Searching crystals that contain zirconium for a target band gap

I looked for a crystal among 10 crystals that contain zirconium with a band gap of 0.46 eV, give or take 0.10 eV. Each candidate was calculated in turn with PBEsol in GPAW 26.7.0.

The candidates, with their known mean atomic mass:

```
candidate          mean atomic mass (u)
ZrHfO4 (Pmmn)                     55.62
ZrPtSi (P4/nmm)                  104.80
Zr2HfSn3O9 (Cmmm)                 57.40
ZrWC (P3m1)                       95.69
BaLu2Zr (P-6m2)                  144.62
Ba2ZrHfO6 (R-3m)                  64.04
Zr2HfTiO8 (Pmm2)                  44.73
Ba2ZrS4 (I4/mmm)                  70.59
Zr3TaSi3Ge (Pm)                   76.44
ZrVGe4 (F222)                     72.11
```

For crystals that contain zirconium, earlier results point to a pattern: a higher mean atomic mass usually comes with a smaller band gap. That is what I went by here.

I began with ZrVGe4 and got 0.00 eV. To bring the value up I chose Ba2ZrHfO6, with a lower mean atomic mass (64.04 u). It gives 3.29 eV. The linear estimate from the last two points gives a mean atomic mass of about 70.98 u. Of the remaining crystals, Ba2ZrS4 comes closest at 70.59 u, with 0.47 eV. That is close enough to 0.46 eV, so the search ends with this crystal.